Finding a crystal with a given density among crystals that contain oxygen

The aim is to find which of 8 crystals that contain oxygen has a density of 2.6 g/cm³, within 0.1 g/cm³. The density is calculated with revPBE+D3(BJ) in CP2K, one candidate at a time. The table below gives the known mean atomic mass of every candidate.

```json
[
  {"candidate": "SrPbO2", "structure": "Pma2", "mean atomic mass (u)": 81.70},
  {"candidate": "RbNaO", "structure": "P4/nmm", "mean atomic mass (u)": 41.49},
  {"candidate": "KSrCO3F", "structure": "P-6m2", "mean atomic mass (u)": 29.39},
  {"candidate": "KAlGeO4", "structure": "P6_3", "mean atomic mass (u)": 28.96},
  {"candidate": "SiGeO4", "structure": "P321", "mean atomic mass (u)": 27.45},
  {"candidate": "KCaCO3F", "structure": "P-6m2", "mean atomic mass (u)": 22.60},
  {"candidate": "Ba2CaPbO", "structure": "P4/mmm", "mean atomic mass (u)": 107.59},
  {"candidate": "Ge3SnO8", "structure": "C222", "mean atomic mass (u)": 38.72}
]
```

Previous work on crystals that contain oxygen indicates that a higher mean atomic mass usually accompanies a higher density. This relation helps decide which candidate to try next.

The search starts with KAlGeO4. Its calculated density is 3.1 g/cm³. The value is above the target. The next candidate therefore has a lower mean atomic mass: KCaCO3F, at 22.60 u, gives 2.6 g/cm³. This is the crystal the search was looking for, so no further candidates need to be checked.